Among 16 crystals of space group Imm2, the task is to identify a crystal whose maximum zone-centre phonon frequency without LO shift equals 252 cm⁻¹ within 20 cm⁻¹. Each candidate in turn is calculated with PET-MAD-S 1.6 in UPET 0.3.1.

Earlier calculations give the volume per atom for each candidate, as shown in the following table.

| candidate | volume per atom (Å³) |
|---|---|
| SnPb2TeSe2 | 30.824 |
| AlGa2SbP2 | 22.995 |
| PdPtBr8 | 27.491 |
| Al4Cu4Se7S | 21.134 |
| GaIn2As3 | 26.473 |
| Ta3NbWC5 | 10.980 |
| Ti2NbWO8 | 11.005 |
| ZnCd4Se5 | 27.500 |
| CsRbSnI5Br | 42.888 |
| Zn2Hg3Te4Se | 31.423 |
| GeSn3Pb2 | 35.364 |
| Si4GePb | 23.653 |
| AlGa2AsP2 | 21.136 |
| Zn3Te2Se | 26.478 |
| Ta2NbWO8 | 11.619 |
| SrSn2PbSe6 | 28.297 |

For crystals of space group Imm2, it is known from earlier results that the volume per atom and the maximum zone-centre phonon frequency without LO shift mostly move in opposite directions: those with a larger volume per atom tend to have a lower maximum zone-centre phonon frequency without LO shift. This served as a guide in choosing. As a starting point, ZnCd4Se5 is calculated, giving a maximum zone-centre phonon frequency without LO shift of 208 cm⁻¹. This is too low, so a crystal with a smaller volume per atom is tried next: GaIn2As3, whose volume per atom is 26.473 Å³. It gives 241 cm⁻¹. Since this lies within the tolerance, the crystal in question is the one sought, and the search stops after two runs.